Adjusting the mean nearest-neighbour distance of Sc2Fe17C3 (R-3m) by varying the strain along [0001] under uniaxial stress

To determine the strain along [0001] under uniaxial stress at which Sc2Fe17C3 (R-3m) attains a mean nearest-neighbour distance of 2.0260 Å, within 0.0009 Å, a series of PBEsol calculations was carried out in VASP. Only the settings -1.2, 0, +1.2 and +2.4 % can be examined, as the runs are restricted to these values.

The value obtained at 0 %, the starting point, is 2.0154 Å.

It is known that stretching a crystal usually moves its atoms apart. As the result so far was too low, the search continued with +2.4 %, yielding 2.0260 Å.

This is close enough to the target of 2.0260 Å, and the search ended after two runs.